Finding the biaxial strain in the (010) plane that gives Si2Ge7Sn3 (Cm) the density we want

We want to find the biaxial strain in the (010) plane at which Si2Ge7Sn3 (Cm) has a density of 5.247 g/cm³, give or take 0.010 g/cm³. To get there, we run PBEsol in VASP 6.6.1. The runs are limited to -2, -1, 0, +1 and +2 %, with nothing in between.

We start at 0 % and get 5.112 g/cm³. So far the result is too low. The physics helps here: stretching a crystal usually lowers its density. Following that, we pick −1 %, which comes out at 5.184 g/cm³. A linear estimate based on the last two runs says about −1.9 %. The nearest setting we have is −2 %, giving 5.252 g/cm³. This result meets the target within the tolerance, and with three runs made, we're finished.